At which biaxial strain in the (0001) plane does the mean nearest-neighbour distance of AlBAsN (P-6m2) reach 1.8818 Å, within 0.0010 Å? Answered by PBE+D3 calculations in CP2K. Choice of setting is restricted to -0.5, 0, +0.5 and +1 %.

Run 1, at -0.5 %, gives 1.8730 Å.
Stretching a crystal usually moves its atoms apart. With the value too low, this points to +0.5 %, which gives 1.8918 Å.
A straight line through the last two runs reaches the target near -0.03 %. The nearest available setting is 0 %, which gives 1.8824 Å.
This meets the target: 0 %, with 1.8824 Å, after three runs.